Searching among crystals that contain selenium for a given band gap

Task: among 11 crystals that contain selenium, find one with a band gap of 1.161 eV ± 0.060 eV. Each candidate is calculated separately with HSE06 in PySCF. Geometries come from an earlier relaxation with PBEsol.

The mean atomic mass of each candidate, known beforehand, is listed below.

| candidate | structure | mean atomic mass (u) |
|---|---|---|
| HgPbSeS | P3m1 | 129.71 |
| Cd4TeSe2S | P-42m | 95.91 |
| CdSe | zinc blende | 95.69 |
| Zn2CdSe3 | P3m1 | 80.01 |
| CdHg2PbSe4 | P3m1 | 129.58 |
| Zn3TeSeS | Imm2 | 72.46 |
| ZnCdSe2 | P3m1 | 83.93 |
| Pb4Se3S | P4/mmm | 137.22 |
| Hg2SeS | P-4m2 | 128.05 |
| HgSe | wurtzite | 139.78 |
| Pb3TeSeS | P3m1 | 143.37 |

Among crystals that contain selenium, a higher mean atomic mass has mostly gone with a smaller band gap in earlier results, and the search uses this. Starting with Hg2SeS, the band gap comes out at 0.000 eV. Below the target. Next is Zn2CdSe3, whose mean atomic mass is lower at 80.01 u, with a result of 1.580 eV. From the last two results, a linear estimate puts the target near a mean atomic mass of 92.75 u. The next candidate is therefore CdSe, with 95.69 u. It gives 1.234 eV. A straight line through the last two results gives a target mean atomic mass of about 99.00 u. Cd4TeSe2S, at 95.91 u, is the closest one left and yields 1.158 eV. This crystal matches the target value 1.161 eV, so the search stops after four runs.